Among 14 crystals that contain tin, I searched for one whose bulk modulus equals 37.4 GPa to within 5.0 GPa, using rVV10 calculations in VASP, one candidate at a time. Earlier calculations provide the volume per atom for each candidate, as listed in the following table.

```
candidate         structure  volume per atom (Å³)
SnO2               I4_1/amd                  14.4
SnO               rock salt                  17.1
SnSe2             CdI2 type                  27.1
SnTe                   Pnma                  34.3
SnPbO3     cubic perovskite                  14.1
SnSe                   Pnma                  29.0
GeSnS2               Pmn2_1                  24.0
SnCl2             CdI2 type                  29.8
GeSnS2               P4/mmm                  23.4
TiSnPb2O6              P4mm                  14.5
GeSnO2                 P4mm                  16.8
SnO                  Pmn2_1                  19.6
GeSnSe2              P4/mmm                  26.4
GeSnO2               P4/nmm                  16.8
```

Among crystals that contain tin, a larger volume per atom has mostly gone with a lower bulk modulus in earlier results, and I chose candidates accordingly.

The bulk modulus of SnPbO3, the first candidate, is 150.1 GPa. Because this is too high, I picked SnCl2 next, with a larger volume per atom (29.8 Å³). The calculation yields 20.3 GPa. Drawing a straight line through the two most recent results gives a volume per atom of roughly 27.7 Å³. I therefore calculated SnSe2 (27.1 Å³), the nearest candidate left, and obtained 34.8 GPa. This crystal is therefore the one I was looking for.